# Screening films that contain tellurium for maximum atomic spin moment

The aim is a crystal among 13 films that contain tellurium whose maximum atomic spin moment is 4.2 μB, within 0.1 μB. The maximum atomic spin moment is obtained with PBEsol in the unnamed plane-wave code for one candidate after another. For each candidate, the mean nearest-neighbour distance is known from earlier calculations:

| candidate | crystal structure | film | mean nearest-neighbour distance (Å) |
|---|---|---|---|
| FeSbTe(001) | P2_1/c | 17.6 Å | 2.4724 |
| CrIn2TeO8(010) | Cmmm | 3.4 Å | 1.9757 |
| Mn3Cd2Te5(11-20) | R3m | 6.8 Å | 2.6775 |
| Mn3Te2Se4(001) | – | 9 Å, Te at the surface | 2.4554 |
| Mn2TeSe(11-20) | R3m | 8.5 Å | 2.5198 |
| CrTe(11-20) | NiAs type | 4.0 Å | 2.6648 |
| Ba2TiMnTeSe5(10-10) | – | 12 Å, Te at the surface | 2.6379 |
| Cr3Te4(110) | C2/m | 3.7 Å | 2.6012 |
| FeCoTe2(100) | Imm2 | 5.9 Å | 2.4322 |
| Cr2Te3(11-20) | R-3 | 6.8 Å | 2.6236 |
| Gd10Y5Au3Te12(001) | – | 9 Å, Gd at the surface | 2.9287 |
| Mn4P3Te(100) | – | 10 Å, Te at the surface | 2.3123 |
| MnCoTeC(100) | Pmn2_1 | 7.4 Å | 2.0119 |

Among films that contain tellurium, a larger mean nearest-neighbour distance has mostly gone with a larger maximum atomic spin moment in earlier results. The search uses this to pick the next candidate.

1. For Ba2TiMnTeSe5(10-10), the first candidate, the maximum atomic spin moment comes out as 2.7 μB.
2. Too low, so the search moves to a larger mean nearest-neighbour distance. Gd10Y5Au3Te12(001), with 2.9287 Å, gives 7.0 μB.
3. A straight line through the last two points suggests a mean nearest-neighbour distance of about 2.7393 Å, so Mn3Cd2Te5(11-20), with 2.6775 Å, is next. It gives 4.2 μB.

This crystal satisfies the target, and no further candidates are needed.